The strain along [100] under uniaxial stress required for a chosen transverse strain in MnFe14Co (Cmmm)

In this exercise, the strain along [100] under uniaxial stress is varied until the transverse strain of MnFe14Co (Cmmm) equals -0.162 % within 0.030 %. The values are calculated with PBEsol using VASP. The admissible settings for a run are -1, -0.5, +0.5 and +1 %. No other values can be treated.

We begin at -1 %, which yields 0.345 %. Because a crystal that is stretched in one direction usually shrinks across it, a result that is too high tells us on which side of the current setting to look. The next run uses +0.5 % and yields -0.169 %. This lies within the tolerance of the target, and the search ends here after two runs. For reference, interpolation between the runs gives about +0.480 % as the setting for exactly -0.162 %.